Finding a crystal with a given maximum zone-centre phonon frequency without LO shift among crystals of space group Pm-3m

We have 14 crystals of space group Pm-3m. We want one with a maximum zone-centre phonon frequency without LO shift of 466.9 cm⁻¹, give or take 20.0 cm⁻¹. Each candidate is calculated separately with PBEsol in VASP.

The table below lists the bulk modulus for each candidate. These values come from earlier calculations.

| candidate | bulk modulus (GPa) |
|---|---|
| SiPb3O | 66.5 |
| VO | 283.4 |
| Ba3GeS4 | 49.1 |
| K3TeF | 22.7 |
| Sc3InO | 108.1 |
| ZnNi3C | 219.7 |
| Ca3TlN | 52.9 |
| TaV3C4 | 326.0 |
| Ti3AlGe | 97.2 |
| Mg3ZnS4 | 83.3 |
| Sr3PN | 53.7 |
| Sc4CN3 | 199.2 |
| CdNi3C | 210.7 |
| Sc3TlC | 105.7 |

We can lean on earlier results for crystals of space group Pm-3m. In those, the maximum zone-centre phonon frequency without LO shift is mostly higher where the bulk modulus is higher. So we pick candidates with that in mind.

The search begins with Ba3GeS4. Its maximum zone-centre phonon frequency without LO shift is 212.6 cm⁻¹.

The result is too low, so the next bulk modulus should be higher. CdNi3C has 210.7 GPa. It gives 553.1 cm⁻¹.

A linear estimate from the last two points says the bulk modulus should be about 169.8 GPa. The closest remaining candidate is Sc4CN3, with 199.2 GPa. Its result is 535.7 cm⁻¹.

Above target. We go to Sc3TlC, with its lower bulk modulus of 105.7 GPa, and get 457.9 cm⁻¹.

That is close enough to the target. This crystal is the one, and it took four runs to find.